We seek the biaxial strain in the (10-10) plane at which Zn5Te3Se2 (R3m) attains a mean nearest-neighbour distance of 2.5762 Å, within 0.0020 Å, using PBE calculations in VASP. Calculations are, however, available only at -2, -1, 0, +1 and +2 %, so the answer must be drawn from these settings alone.

At 0 %, the calculation yields 2.5686 Å.

Because stretching a crystal usually moves its atoms apart, a value that is too low indicates which side of the range to explore. The next run, at +2 %, yields 2.5854 Å.

Taking the last two results to lie on a straight line gives an estimate of about +0.9 %, and the run is made at the nearest available setting, +1 %. It gives 2.5769 Å.

This falls within the tolerance, and the search concludes after three runs.

The calculations just described are summarised, run by run and in the order performed, in the following table.

```
strain (%)  mean nearest-neighbour distance (Å)
0                                        2.5686
2                                        2.5854
1                                        2.5769
```